# Target estimated Vickers hardness within crystals of space group P-4m2

Among 10 crystals of space group P-4m2, one with an estimated Vickers hardness of 17.74 GPa within 0.60 GPa is sought. PET-OMAD-S calculations in UPET 0.3.1, one candidate at a time.

Each candidate's mean nearest-neighbour distance is already known from earlier calculations:

| candidate | mean nearest-neighbour distance (Å) |
|---|---|
| Ga2PN | 2.0965 |
| Ga3InSb4 | 2.6733 |
| Al3InSb4 | 2.6871 |
| Ga2AsN | 2.1322 |
| GaIn3N4 | 2.0894 |
| Ga2AsP | 2.3879 |
| Si5Sn3 | 2.5126 |
| B2PN | 1.7306 |
| AlIn5P6 | 2.5034 |
| SiGe3 | 2.4159 |

Among crystals of space group P-4m2, those with a larger mean nearest-neighbour distance have mostly had a lower estimated Vickers hardness in earlier results, which guides the search.

1. Starting with AlIn5P6: estimated Vickers hardness 4.87 GPa.
2. Below the target, so a smaller mean nearest-neighbour distance is tried next. GaIn3N4, at 2.0894 Å, gives 8.68 GPa.
3. Since the result falls short, the next pick has a smaller mean nearest-neighbour distance: B2PN at 1.7306 Å, yielding 28.35 GPa.

No match found. The wanted crystal should have a mean nearest-neighbour distance from 1.7306 Å to 2.0894 Å, and none of the remaining candidates lies there. The nearest result was that of GaIn3N4, 8.68 GPa.